This record covers a search among 10 crystals of space group R3m for a minimum direct gap of 0.6 eV within 0.1 eV. The minimum direct gap of each candidate was calculated individually, using PBEsol in VASP 6.6.1.

Values of mean nearest-neighbour distance for all candidates, taken from previous calculations, were as follows.

\begin{tabular}{lr}
\hline
candidate & mean nearest-neighbour distance (Å) \\
\hline
Ga4AsP3 & 2.3628 \\
Zn2Pb3Se2S3 & 2.5432 \\
GaAsO3 & 1.8478 \\
Hg3PbS4 & 2.5764 \\
Al3GaInP5 & 2.3768 \\
NaAgBrF & 2.5238 \\
AlCdPS & 2.3646 \\
Ge3Sn2Te2Se3 & 2.8224 \\
AgBS2 & 1.9924 \\
AlGa3As3P & 2.4132 \\
\hline
\end{tabular}

The choice was guided by earlier results for crystals of space group R3m, among which a larger mean nearest-neighbour distance mostly went with a smaller minimum direct gap. A first calculation for AlCdPS returned 1.8 eV. With the result too high, the search moved to a larger mean nearest-neighbour distance: Ge3Sn2Te2Se3 (2.8224 Å), which gave 0.2 eV. To bring the value up, a smaller mean nearest-neighbour distance was needed. Hg3PbS4, at 2.5764 Å, was calculated and returned 0.3 eV. With the result too low, the search moved to a smaller mean nearest-neighbour distance: NaAgBrF (2.5238 Å), which gave 1.2 eV. To bring the value down, a larger mean nearest-neighbour distance was needed. Zn2Pb3Se2S3, at 2.5432 Å, was calculated and returned 1.0 eV. The search was closed after five runs with no crystal found. The guiding rule and the results placed the required mean nearest-neighbour distance between 2.5432 Å and 2.5764 Å. No remaining candidate had a mean nearest-neighbour distance in that interval. The nearest value recorded was 0.3 eV, for Hg3PbS4.